## Finding the right share of Al replaced by Si for a chosen density of states near the Fermi level in AlRu (CsCl type)

Calculations with WC, run in FLEUR MaX-R8.1, are used here to find the share of Al replaced by Si that brings the density of states near the Fermi level of AlRu (CsCl type) to 0.39 states/eV per atom within 0.03 states/eV per atom. The atoms sit where a prior relaxation with PBEsol placed them. The search is confined to 0, 25, 50, 75 and 100 %, as these are the only settings at which runs can be made.

Starting at 0 %, the calculation gives 0.74 states/eV per atom.

With the first run at a limit of the range and its value too high, the remaining candidates all lie on one side. Trying 25 % next gives 0.58 states/eV per atom.

Going by a straight line through the last two runs, the target should be near 55 %. The nearest setting, 50 %, produces 0.39 states/eV per atom.

That is within the tolerance, so the search ends after three runs.